# Identifying a crystal with a target density among crystals of three elements

The task was to identify which of 13 crystals of three elements has a density of 10.6 g/cm³ within 0.3 g/cm³. The density was computed successively for individual candidates with PBEsol in VASP 6.6.1. Below, each candidate is listed together with its known mean atomic mass.

| candidate | mean atomic mass (u) |
|---|---|
| Cr3Fe2Se8 (R3m) | 69.2 |
| Ta2Nb3N5 (P-6m2) | 71.1 |
| MgCoO2 (P3m1) | 28.8 |
| InB2N3 (C2/m) | 29.7 |
| Al3InAs4 (R3m) | 61.9 |
| AlCuS2 (R-3m) | 38.7 |
| ZrHfS4 (P2_1/m) | 66.3 |
| ZrTaC (P3m1) | 94.7 |
| MgHgSe2 (Pm) | 95.7 |
| Ca2CoAg (P4/mmm) | 61.7 |
| CrCoGe (P6_3/mmc) | 61.2 |
| NiCuPt (P3m1) | 105.8 |
| Ti7NiSi8 (Pm) | 38.7 |

Earlier results establish a tendency within crystals of three elements: those with a higher mean atomic mass mostly have a higher density. The candidates were chosen with this in mind.

The first candidate, Cr3Fe2Se8, gives a density of 5.9 g/cm³. The value lies below the target. The next candidate, NiCuPt, has a higher mean atomic mass of 105.8 u and gives 14.0 g/cm³. Fitting a straight line to the last two points, the target corresponds to a mean atomic mass near 90.4 u. ZrTaC, at 94.7 u, is the nearest candidate left and yields 10.5 g/cm³. With the tolerance met, this crystal is identified as the one sought.